Matching a desired band gap among crystals that contain aluminium

The task is to pick out, among 11 crystals that contain aluminium, one with a band gap of 1.40 eV, within 0.09 eV. Each candidate is calculated in turn with PW91 in ABINIT 10.8.3. What earlier calculations tell us about the mean nearest-neighbour distance of the candidates is summarised in this table.

| candidate | mean nearest-neighbour distance (Å) |
|---|---|
| Al2GaInN4 (P3m1) | 1.9481 |
| NbAlO4 (P-4m2) | 1.9100 |
| NbAl3 (I4/mmm) | 2.7262 |
| AlIn2N3 (Immm) | 2.1832 |
| Al3AsP2 (P3m1) | 2.3990 |
| ScAl2GaN4 (P3m1) | 1.9429 |
| Al4AsP3 (Amm2) | 2.3945 |
| GaAlP2 (P-4m2) | 2.3823 |
| YAl2GaN4 (P3m1) | 1.9630 |
| Sc2AlN3 (Immm) | 2.1393 |
| AlAgTe2 (P-3m1) | 2.8978 |

For crystals that contain aluminium, previous calculations show that those with a larger mean nearest-neighbour distance usually have a smaller band gap, and the search makes use of this trend.

The calculation begins with ScAl2GaN4 and returns 2.83 eV. That is too high, so the next candidate should have a larger mean nearest-neighbour distance: Al3AsP2, with 2.3990 Å. It gives 1.40 eV. The result sits close enough to the target to settle the matter, and the search ends with this crystal after two runs.